Goal: find the share of Te replaced by S at which the mean nearest-neighbour distance of BiSb3Te4Se2 (single layer) equals 2.76 Å to within 0.01 Å. Method: PBEsol calculations in SIESTA 5.4.2. For this question, the set of allowed settings is fixed: 0, 25, 50, 75 and 100 %.

Starting at 25 %, the calculation gives 2.90 Å. This is too high. One run does not show which direction to go, so a second run is made at 50 %. It gives 2.78 Å. Continuing in the same direction, we run at 75 %. The result is 2.76 Å. The result meets the target of 2.76 Å within the tolerance. The search stops here.